Among 12 crystals that contain lead, we look for one whose elastic constant C44 lies within 3.0 GPa of 47.3 GPa. The calculations use SevenNet at the SevenNet-0 level, one candidate at a time.

Earlier calculations give the following values of volume per atom for the candidates.

```
candidate   structure  volume per atom (Å³)
Ba2Hf3PbO9     P4/mmm                14.678
Ba2Sn3PbO9     P4/mmm                14.478
HfZn2PbO6          R3                12.324
SnPb3Te3Se     P4/mmm                33.544
Lu3PbS4         Pm-3m                21.526
Pb3Se2S         P-3m1                29.078
PbSb2O6         P-31m                15.272
Ni3SnPbS2        R-3m                17.359
La2SnPbO6         R-3                16.545
Si5Sn2Pb        P-42m                26.524
BaPbI2F2         R-3m                33.583
Zr2SnPbO6      P4/mmm                14.831
```

Earlier results for crystals that contain lead show that those with a larger volume per atom mostly have a lower elastic constant C44, and this guides the choice of the next candidate.

1. The calculation for Ba2Hf3PbO9, the first candidate, yields an elastic constant C44 of 79.7 GPa.
2. The result lies above the target. We therefore move to a larger volume per atom and try Si5Sn2Pb (26.524 Å³), which gives 19.3 GPa.
3. The last two results, joined by a straight line, indicate a volume per atom of around 21.032 Å³. The closest candidate still available is Lu3PbS4 (21.526 Å³). Its result is 3.8 GPa.
4. The rule of thumb fails for Lu3PbS4, whose result lies further from the target. The volume per atom alone does not decide the outcome, and the search carries on. Since the value is too low, PbSb2O6 is tried next because of its smaller volume per atom of 15.272 Å³. Its result is 34.1 GPa.
5. As the value falls short of the target, a crystal with a smaller volume per atom is chosen next. This is Zr2SnPbO6, at 14.831 Å³, and the result is 47.0 GPa.

As this falls within the tolerance, the search ends with this crystal after five runs.